Searching crystals that contain vanadium for a target bulk modulus

Which of 11 crystals that contain vanadium has a bulk modulus of 143.7 GPa, within 10.0 GPa? The bulk modulus is calculated for one candidate at a time, with LDA in the unnamed plane-wave code.

Earlier calculations give the mean nearest-neighbour distance for every candidate. These values are listed here.

```json
[
  {"candidate": "V2Cd2O7", "structure": "C2/m", "mean nearest-neighbour distance (Å)": 1.7870},
  {"candidate": "V4FeCuO12", "structure": "P-1", "mean nearest-neighbour distance (Å)": 1.7203},
  {"candidate": "Nb2VB3", "structure": "I4/mmm", "mean nearest-neighbour distance (Å)": 2.1785},
  {"candidate": "VPt3", "structure": "Cu3Au type", "mean nearest-neighbour distance (Å)": 2.7172},
  {"candidate": "V4N3O", "structure": "Pm-3m", "mean nearest-neighbour distance (Å)": 2.0260},
  {"candidate": "Ta2VN3", "structure": "R32", "mean nearest-neighbour distance (Å)": 2.1398},
  {"candidate": "V2Mn2O7", "structure": "C2/m", "mean nearest-neighbour distance (Å)": 1.7863},
  {"candidate": "VN", "structure": "rock salt", "mean nearest-neighbour distance (Å)": 2.0210},
  {"candidate": "YScV2O8", "structure": "I-4", "mean nearest-neighbour distance (Å)": 1.8016},
  {"candidate": "VB", "structure": "rock salt", "mean nearest-neighbour distance (Å)": 2.1042},
  {"candidate": "ZrTi2VSi4", "structure": "Pmmm", "mean nearest-neighbour distance (Å)": 2.5502}
]
```

Guide for this search: among crystals that contain vanadium, those with a larger mean nearest-neighbour distance mostly have a higher bulk modulus. This comes from earlier results.

1. Starting candidate: VB, with 262.0 GPa.
2. The value is too high, so the search moves to a smaller mean nearest-neighbour distance. V2Mn2O7 has 1.7863 Å, and its result is 141.6 GPa.

This is the crystal that was looked for. The search ends here.